This search looks among 9 films with (11-20) faces that contain tellurium for a maximum atomic spin moment of 3.0 μB, within 0.1 μB, calculating one candidate at a time with PBEsol in Quantum ESPRESSO. For the candidates, earlier calculations provide the density of states near the Fermi level listed here.

```
candidate        crystal structure                     film  DOS within 0.2 eV of the Fermi level (states/eV per atom)
MnCdTe2(11-20)               P-3m1                    6.2 Å                                                      0.407
MnCrTe2(11-20)               P-3m1                    6.1 Å                                                      0.643
CrPtTe2(11-20)               P-3m1                    8.4 Å                                                      0.723
MnNiTe2(11-20)                R-3m                    5.7 Å                                                      0.515
Cr2SbTe(11-20)               P-6m2                    6.0 Å                                                      0.571
CrFeTe2(11-20)               P-3m1                    6.0 Å                                                      0.937
CdCoTe2(11-20)                 R3m                    6.4 Å                                                      1.011
Cr3Te2Se(11-20)              P-6m2                    5.7 Å                                                      0.406
Ti7Te2S5(11-20)                  –  11 Å, Te at the surface                                                      0.733
```

For films with (11-20) faces that contain tellurium, earlier results indicate that the maximum atomic spin moment is mostly smaller where the density of states near the Fermi level is higher, which informs the choice of candidate. The first candidate is MnCdTe2(11-20), with a maximum atomic spin moment of 4.2 μB. MnCrTe2(11-20) follows, as its density of states near the Fermi level of 0.643 states/eV per atom is higher and the last result was too high. The result is 3.6 μB. From a linear estimate through the last two results, the target lies near a density of states near the Fermi level of 0.879 states/eV per atom. The closest remaining candidate is CrFeTe2(11-20), at 0.937 states/eV per atom, giving 3.0 μB. This is within the tolerance of the target, so this crystal is the one sought.